Calculations with LDA in Quantum ESPRESSO 7.5 tell us at which pressure the effective electron mass of WMoSe4 (P-3m1) equals 0.443 mₑ within 0.006 mₑ. A relaxation with rev-vdW-DF2 precedes these calculations and supplies the structures. Only the settings 0, 1.5, 3 and 6 GPa are available for a run, and the search stays within them.

The first run, at 0 GPa, gives 0.557 mₑ. The search starts at the end of the available range, but the value there is too high. As a result, every remaining candidate lies on one side, and 1.5 GPa comes next. It yields 0.515 mₑ. Drawing a straight line through the last two results, we expect the target at about 4.1 GPa. The closest setting we can use is 3 GPa, which yields 0.485 mₑ. The last two runs, joined by a straight line, point to about 5.1 GPa. At 6 GPa, the nearest available setting, we find 0.442 mₑ. That is close enough to the target of 0.443 mₑ, and the search ends here.